Here the biaxial strain in the (111) plane is varied until the volume per atom of NbC (rock salt) lies within 0.1 Å³ of 10.6 Å³. Every run uses PBE and the program GPAW 26.7.0. We are restricted to the settings -4.5, -3, -1.5 and 0 %, since runs are possible at these and at no others.

The first run, at -3 %, gives 10.8 Å³.

It is known that stretching a crystal usually gives it more volume. With the present result too high, that points us towards -4.5 %, and the calculation there gives 10.6 Å³. The value is now close enough to 10.6 Å³, and no further runs are needed.